In this part I wanted to find out which of 16 crystals of space group P2_1/m has a volume per atom of 14.0 Å³, within 0.2 Å³. I calculated the volume per atom for one candidate at a time with PET-OMat-S in UPET. I started from the known mean atomic mass of the candidates, listed below.

| candidate | mean atomic mass (u) |
|---|---|
| Ni6MoSn | 70.9 |
| Mo2S3 | 57.6 |
| TiNi | 53.3 |
| FeNiB2 | 34.0 |
| NbV | 71.9 |
| TiVSi4 | 35.2 |
| HfTiSiGe | 81.8 |
| HfTiSi2 | 70.6 |
| Rb2Li2SeS | 49.3 |
| Nb2Cr2CN | 52.6 |
| NaHO | 13.3 |
| CoNi3Si2 | 48.5 |
| Cu3Ag3Sn2 | 94.0 |
| Ti2Ni2PtSi | 72.7 |
| YIn3N4 | 61.2 |
| Ga2InN3 | 49.4 |

For crystals of space group P2_1/m, earlier results suggest that the volume per atom is mostly larger when the mean atomic mass is higher. I used this rule to pick candidates.

For Cu3Ag3Sn2, the first candidate, I got a volume per atom of 17.1 Å³. This was too high, so I chose a crystal with a lower mean atomic mass next: HfTiSiGe, whose mean atomic mass is 81.8 u. It gave 16.7 Å³. Since the result was above the target, I moved to a lower mean atomic mass and tried Ni6MoSn (70.9 u), which gave 12.4 Å³. A straight line through the last two results puts the target at a mean atomic mass of about 75.0 u. Of the candidates left, Ti2Ni2PtSi (72.7 u) comes nearest, and it gave 14.0 Å³. This crystal is the one I was looking for, so the search ended there.